**AlCu (P4/mmm): the biaxial strain in the (110) plane required for a given density**

For AlCu (P4/mmm), the biaxial strain in the (110) plane was sought at which the density equals 5.46 g/cm³, within 0.02 g/cm³. The answer was obtained from PBE calculations in VASP. The settings at which runs are possible are limited to -2, -1, 0, +1 and +2 %.

A first run was made at 0 % and gave 5.57 g/cm³. It is known that stretching a crystal usually lowers its density. With the current value too high, the search was therefore moved to +1 %, where 5.49 g/cm³ was found. This moved toward the target but not far enough, and the next run was made further on, at +2 %. It gave 5.41 g/cm³. Neither +1 % nor +2 % gives a result within the tolerance, although the target of 5.46 g/cm³ lies between their results and no available setting lies between them. The closest value, 5.49 g/cm³, was obtained with +1 %. The target would be reached at about +1.4 % on a straight line between the two.